## Selecting one of the crystals of three elements by its effective hole mass

This experiment searches 9 crystals of three elements for an effective hole mass of 0.33 mₑ, allowing 0.04 mₑ either way. Each candidate is calculated separately with r2SCAN+D3(BJ), using the unnamed code. The following values of band gap come from earlier calculations on the candidates.

| candidate | structure | band gap (eV) |
|---|---|---|
| Sr5TeSe4 | I4/m | 2.5 |
| Zr3PtSe8 | P-3m1 | 0.5 |
| W4Te3Se5 | Pm | 1.0 |
| Si4Se7S | P3m1 | 0.8 |
| Si2Te3S | Cm | 0.9 |
| Ga2Se2S3 | C2/m | 1.4 |
| BiSb3Te6 | Pm | 0.4 |
| H4SeC7 | Pbca | 2.7 |
| W3MoS8 | P-6m2 | 0.9 |

For crystals of three elements, earlier results suggest that the band gap and the effective hole mass mostly rise together. Candidates with a larger band gap are therefore expected to have a larger effective hole mass.

Candidate 1 is W4Te3Se5, giving 1.04 mₑ. Because the last result exceeds the target, BiSb3Te6 is taken next for its smaller band gap of 0.4 eV. Its result is 0.11 mₑ. Assuming a linear relation through the last two results, the target corresponds to a band gap of about 0.5 eV. The remaining candidate closest to this is Zr3PtSe8, with a band gap of 0.5 eV, and it yields 0.32 mₑ. This value satisfies the tolerance, and the search among the crystals stops with this one.